# Screening nitrogen interstitials for a target defect formation energy

Target: a defect formation energy of 1.284 eV, within 0.200 eV, among 12 nitrogen interstitials. Candidates are computed in turn with PBE in VASP. The table lists the maximum shift of a host atom of each candidate, as known from earlier calculations.

| candidate | crystal structure | defect | max. shift of a host atom (Å) |
|---|---|---|---|
| NbV2N3 | P-6m2 | N interstitial, cell of 25 atoms | 0.6 |
| Ta5Si3 | P6_3/mcm | N interstitial, cell of 33 atoms | 0.1 |
| MoB2 | R-3m | N interstitial, cell of 25 atoms | 0.4 |
| Nb3Sn | Pm-3n | N interstitial, cell of 33 atoms | 0.1 |
| Li16Nb2N8O | R-3 | N interstitial, cell of 28 atoms | 0.6 |
| In3SbAsN | P3m1 | N interstitial, cell of 25 atoms | 0.9 |
| FeSi2 | P4/mmm | N interstitial, cell of 25 atoms | 0.3 |
| RhIrO4 | Cmmm | N interstitial, cell of 25 atoms | 1.2 |
| Mo2AlC | P6_3/mmc | N interstitial, cell of 33 atoms | 0.1 |
| Fe3N | P6_322 | N interstitial, cell of 25 atoms | 0.1 |
| Zr3Ti2N5 | R-3m | N interstitial, cell of 41 atoms | 0.7 |
| Ti2Ta3NbC6 | Pm | N interstitial, cell of 25 atoms | 0.2 |

Among nitrogen interstitials, those whose maximum shift of a host atom is larger have mostly shown a higher defect formation energy in earlier results. The search uses this as a guide.

1. The search starts with the N interstitial in Zr3Ti2N5, which gives 3.546 eV.
2. To come down, the next choice is the N interstitial in MoB2, whose maximum shift of a host atom of 0.4 Å is smaller. It gives 3.253 eV.
3. This is too high. The next candidate should have a smaller maximum shift of a host atom. The N interstitial in Ta5Si3, at 0.1 Å, gives -3.259 eV.
4. A straight line through the two latest results reaches the target at a maximum shift of a host atom of about 0.3 Å. Next is the N interstitial in FeSi2, the closest left at 0.3 Å, giving 1.367 eV.

This crystal fits the target, so the search stops here.